Calculations with UPET, using PET-OMat-S, are performed candidate by candidate in order to find which of 8 crystals that contain nickel has a Debye temperature of 407.7 K, within 5.0 K.

Previous calculations provide the volume per atom for all of the candidates. These values are given below.

```
candidate,volume per atom (Å³)
Ga2Ni9Ge (P-3m1),11.4
NiPdSiGe (Pm),14.3
NiPtIr2 (Pmmm),13.9
Fe3Co4Ni2Sn3 (P-3m1),13.5
NiPdIr2Ge4 (Pm),15.6
MnFeNi4Pt2 (I4/mmm),12.5
NbAlCoNi (Pmmm),13.4
Co2Ni4Pd (R-3m),11.6
```

Among crystals that contain nickel, a larger volume per atom has generally gone together with a lower Debye temperature in earlier results. The search makes use of this.

First in line is Fe3Co4Ni2Sn3, with a calculated Debye temperature of 230.5 K. To raise the result, a candidate with a smaller volume per atom is needed, and Co2Ni4Pd (11.6 Å³) is calculated next, giving 454.4 K. A straight line through the last two results puts the target at a volume per atom of about 12.0 Å³. Of the remaining candidates, MnFeNi4Pt2 comes nearest (12.5 Å³), and it gives 397.6 K. With three runs completed, the search has to be left unresolved. Its guiding rule and the results to date would place the volume per atom of the wanted crystal between 11.6 Å³ and 12.5 Å³, a window that none of the candidates not yet tried occupies. The nearest approach was MnFeNi4Pt2's 397.6 K.